The task is to find which of 11 films with (10-10) faces has a surface energy of 2.392 J/m², within 0.090 J/m². The surface energy is calculated for one candidate at a time, with PET-OMAD-S in UPET 0.3.1.

Earlier calculations supply the mean nearest-neighbour distance. The table gives it for every candidate.

| candidate | crystal structure | film | mean nearest-neighbour distance (Å) |
|---|---|---|---|
| Zn3Cd3TeSe3S2(10-10) | P31m | 6.3 Å | 2.391 |
| TaMoN2(10-10) | P-3m1 | 5.0 Å | 2.090 |
| In6Sb5P(10-10) | P-3m1 | 3.7 Å | 2.898 |
| Zr3HfNb2C3N3(10-10) | P31m | 9.5 Å | 2.140 |
| Nb2N(10-10) | P-31m | 9.1 Å | 2.089 |
| NiAg(10-10) | R-3m | 6.2 Å | 2.491 |
| ZnTe(10-10) | wurtzite | 11.3 Å | 2.585 |
| WTeO6(10-10) | R-3 | 4.4 Å | 1.870 |
| ZrAl2(10-10) | P6_3/mmc | 13.7 Å | 2.739 |
| V2N3(10-10) | P-3m1 | 4.8 Å | 1.657 |
| HfNbAlC(10-10) | P-3m1 | 5.5 Å | 2.297 |

The candidates are films with (10-10) faces. For such films with (10-10) faces, earlier results link a larger mean nearest-neighbour distance with a lower surface energy in most cases. The choice relies on this link. A first calculation for Zr3HfNb2C3N3(10-10) gives 2.984 J/m². That is too high. The next candidate has a larger mean nearest-neighbour distance. It is Zn3Cd3TeSe3S2(10-10), with a mean nearest-neighbour distance of 2.391 Å. It gives 0.344 J/m². Drawn straight through the last two results, the line meets the target near 2.196 Å in mean nearest-neighbour distance. HfNbAlC(10-10) comes nearest of the rest, at 2.297 Å. The value is 2.443 J/m². The match is found. The search ends here, after three runs.